### Identifying, among crystals that contain molybdenum, a crystal with the required formation energy

To identify, among 13 crystals that contain molybdenum, a crystal with a formation energy of -0.1814 eV/atom to within 0.0200 eV/atom, r2SCAN+D3(BJ) calculations in VASP are carried out for one candidate after another.

Previous calculations provide the volume per atom for all of the candidates. These values are given below.

```
candidate   structure  volume per atom (Å³)
TaMo3TeS7          Cm                 19.17
WMoTe4             Cm                 25.64
W3MoTe2Se6         Pm                 21.87
Ta2MoSe4S2       P3m1                 21.27
Mo2Se3S        Pmn2_1                 19.81
Mo4Te5Se3          Pm                 23.75
ReMoTeSeS2       P3m1                 19.78
NbMo3Se8         Pmm2                 20.77
W2MoSeS5           Cm                 18.39
Mo2SeS3            Pm                 18.46
NbMoTeSe3        P3m1                 22.45
MoSeS           P-6m2                 19.12
VMoS4            C2/m                 17.44
```

Which candidate to try is decided with reference to crystals that contain molybdenum, for which earlier work shows that a larger volume per atom is mostly accompanied by a higher formation energy.

First in line is VMoS4, with a calculated formation energy of -1.0420 eV/atom.

As the result falls short of the target, the next candidate should have a larger volume per atom. WMoTe4, with 25.64 Å³, yields -0.1938 eV/atom.

This is the crystal that was looked for, and no further candidates need be examined.